We want to find, among 16 films that contain zinc, one with an ionisation energy of 2.15 eV, give or take 0.10 eV. Candidates are calculated one after another with PBE in VASP. Earlier calculations give the following band gaps for the candidates.

```
candidate          crystal structure    film  band gap (eV)
ZnHg2Se2S(010)                    Cm   6.3 Å            1.1
Zn3Si2GeN6(10-10)               P31m   9.4 Å            0.7
CaZn2As2(11-20)                P-3m1   8.4 Å            0.9
CaZn2Sb2(11-20)                P-3m1   4.5 Å            1.3
ZnCdSe2(11-20)                  P3m1   8.4 Å            1.7
Zn3SO2(110)                   Cmc2_1  15.5 Å            1.5
K4ZnP2(11-20)                   R-3m   5.7 Å            0.5
Ba2ZnMoO6(110)                 Fm-3m   8.7 Å            1.6
MgZn5O6(10-10)                  P31m   9.9 Å            1.5
SrZn2Sb2(11-20)                P-3m1   9.1 Å            0.7
ZnSe(110)                zinc blende  18.3 Å            1.5
ZnCd2Te2S(010)                    Cm   6.6 Å            1.6
ZnCd2Se3(100)                  I-4m2   6.4 Å            1.5
ZnCd3Se2S2(010)                   Cm  10.4 Å            1.5
MgZnO2(110)                   P4/mmm   8.6 Å            1.2
MgZn3SeS3(11-20)                 R3m   5.9 Å            2.6
```

The choice is guided by earlier results for films that contain zinc, in which candidates with a larger band gap mostly have a higher ionisation energy.

A first calculation, for ZnCd3Se2S2(010), yields an ionisation energy of 5.78 eV. The result is too high. Choosing a smaller band gap, we take K4ZnP2(11-20), whose band gap is 0.5 eV, and get 2.10 eV. This crystal is the one sought, which ends the search after two runs.